Screening crystals of space group P3m1 for a target maximum zone-centre phonon frequency without LO shift

Using MACE-MPA-0 in MACE, we calculate the maximum zone-centre phonon frequency without LO shift of 10 crystals of space group P3m1 one at a time until we find one at 501.9 cm⁻¹, within 10.0 cm⁻¹.

Below is the mean atomic mass of each candidate, which is available before any of the new calculations.

```
candidate	mean atomic mass (u)
Zn4Te2SeS	78.5
Hg2SeS	128.1
AgAuPd2Ge2	110.5
VWCN	65.2
NiRh2Ru	91.4
Ti2NiCN2	32.4
Al3In3AsP5	54.6
Al4Co3Ni4	47.2
In3Cu2Au4Pd3	131.6
CoPdGe	79.3
```

We let earlier results guide the search. For crystals of space group P3m1, those with a higher mean atomic mass have mostly shown a lower maximum zone-centre phonon frequency without LO shift.

For the first candidate, Zn4Te2SeS, the result is 276.2 cm⁻¹. Since the value is too low, we picked Ti2NiCN2, which has a lower mean atomic mass of 32.4 u. The result is 508.5 cm⁻¹. The result lies close enough to 501.9 cm⁻¹, which makes this crystal the one we wanted. The search ended after two runs.